We want the Fermi velocity of Au (fcc) at 13.29 ×10⁵ m/s, within 0.01 ×10⁵ m/s. Calculations with PBE in VASP tell us which biaxial strain in the (001) plane achieves this. We treat the settings as a discrete list: 0, +1.5, +3 and +4.5 %. A run at any value outside this list is not possible.

The first run, at +4.5 %, gives 13.46 ×10⁵ m/s. Our first choice is the setting at one end of the range, and the result is too high. Only one side is left to search. We continue with +1.5 %, which gives 13.32 ×10⁵ m/s. The direction is right and the step too short, so we continue to 0 % and obtain 13.29 ×10⁵ m/s. We are now within the tolerance, so no further run is needed. The search takes three runs in total.